This entry seeks a crystal with a band gap of 1.03 eV, within 0.04 eV, among 8 crystals that contain aluminium. Each candidate is calculated in turn with PBEsol, using SIESTA.

Values of the formation energy from earlier calculations are given for each candidate in the table below.

\begin{tabular}{lrr}
\hline
candidate & structure & formation energy (eV/atom) \\
\hline
La2LuAlO6 & P4/mmm & -3.3331 \\
Al2CuAg & Pmm2 & -0.0754 \\
TaNb2Al7Cu & Cm & -0.2522 \\
LaAl3Cu & I4mm & -0.4532 \\
Al5GaIn2As8 & I-4m2 & -0.3686 \\
NbAlO4 & Imm2 & -2.8041 \\
MnAlCo2 & Heusler & -0.3560 \\
BaTiAl2O6 & P4/mmm & -2.7372 \\
\hline
\end{tabular}

Within crystals that contain aluminium, earlier work shows that a smaller band gap is mostly found together with a higher formation energy, and candidates are chosen accordingly.

1. The first calculation, for MnAlCo2, yields 0.00 eV.
2. The result falls short of the target. The next candidate is therefore Al5GaIn2As8, whose formation energy is lower at −0.3686 eV/atom, and it yields 1.06 eV.

This crystal meets the target within the tolerance and is the one sought, found after two runs.